The aim is to find the pressure at which the lattice parameter c of SrSc2PbO6 (P4/mmm) reaches 8.22 Å, within 0.01 Å. Calculations with PW91 in SIESTA 5.4.2 answer this. The set of possible settings was limited to 0, 3, 6 and 9 GPa.

A first calculation at 0 GPa returns 8.29 Å. The value obtained so far is too high. Since pressure usually shortens the lattice parameters, the search moves to 3 GPa. This run gives 8.23 Å. The result is within the tolerance. No further runs are needed.